This search asks which of 11 crystals of space group P6/mmm that contain cadmium reaches a density of 14.2 g/cm³, within 0.4 g/cm³. We use PBE in VASP and calculate one candidate at a time.

For each candidate we already know the mean atomic mass, as the following table shows.

| candidate | mean atomic mass (u) |
|---|---|
| MgCd2O3 | 49.52 |
| Cd3TeO2 | 82.80 |
| Cd2Se3 | 92.35 |
| MgCd2Te3 | 105.32 |
| CdAu2 | 168.78 |
| MgCd3Se3 | 85.49 |
| BaCd3Sn2 | 118.66 |
| Sr2CdP3 | 63.43 |
| Ta3Cd | 163.81 |
| Be3CdS2 | 33.93 |
| CdS | 72.23 |

A useful guide here comes from earlier results for crystals of space group P6/mmm that contain cadmium. In these, a higher mean atomic mass is mostly found together with a higher density, and we chose candidates accordingly.

We start with MgCd2O3. Its density is 5.3 g/cm³.

We need to bring the value up, so the next crystal should have a higher mean atomic mass. We pick Ta3Cd (163.81 u) and get 14.2 g/cm³.

This is the crystal we were looking for, so the search ends here after two runs.